The task is to find the biaxial strain in the (001) plane at which the volume per atom of Cu2AgAu (Pmm2) reaches 14.30 Å³, within 0.01 Å³. We answer this with PBEsol calculations in VASP 6.6.1. The settings we are able to run are -1, -0.5, 0, +0.5 and +1 %, and no others.

The first run, at +0.5 %, gives 14.42 Å³.

The result so far is too high. Since stretching a crystal usually gives it more volume, the next run uses -0.5 %, which gives 14.29 Å³.

This is within the tolerance of the target, so the search stops here.

For the record, interpolation between runs gives about -0.423 % for exactly 14.30 Å³.